**A search by volume per atom among crystals that contain selenium**

We search 16 crystals that contain selenium for one whose volume per atom equals 30.208 Å³ within 0.500 Å³. Each candidate in turn gets a calculation with r2SCAN in VASP 6.6.1. Each candidate comes with a known mean atomic mass, as listed below:

| candidate | structure | mean atomic mass (u) |
|---|---|---|
| CdAg2SnSe4 | Aem2 | 95.3 |
| CdCu2SnSe2S2 | P1 | 72.5 |
| Hg4TeSe2S | Cm | 140.0 |
| SnPb3Te2Se2 | Pmmm | 144.2 |
| MgPbSeS | P3m1 | 85.6 |
| Hg2TeSe | I-42d | 151.9 |
| LaAg2BiSe2O2 | P4mm | 94.2 |
| Rb2Li2SeS | Pmm2 | 49.3 |
| BiSe | rock salt | 144.0 |
| ZnAlGaSe4 | I-4 | 68.3 |
| Li4SeS | R-3m | 23.1 |
| AlPSe4 | I-4 | 62.3 |
| Mg3SnTe2Se2 | Pmmm | 75.6 |
| Ga4Cu2AsPSe4 | C222 | 69.0 |
| Cd5Te4Se | I-4m2 | 115.1 |
| Sn6Te5Se | P2/m | 119.1 |

Earlier results for crystals that contain selenium show that those with a higher mean atomic mass mostly have a larger volume per atom, and this guides the choice of the next candidate.

A first calculation for Sn6Te5Se yields 31.450 Å³. This is too high, so the next candidate has a lower mean atomic mass: Cd5Te4Se, with 115.1 u. It gives 33.917 Å³. With Cd5Te4Se, the result departs from the target despite the rule of thumb, so the mean atomic mass alone does not settle it. Since the value is too high, we choose MgPbSeS, with a lower mean atomic mass of 85.6 u. The calculation gives 30.469 Å³. The crystal thus fulfils the condition, and the search ends after three runs.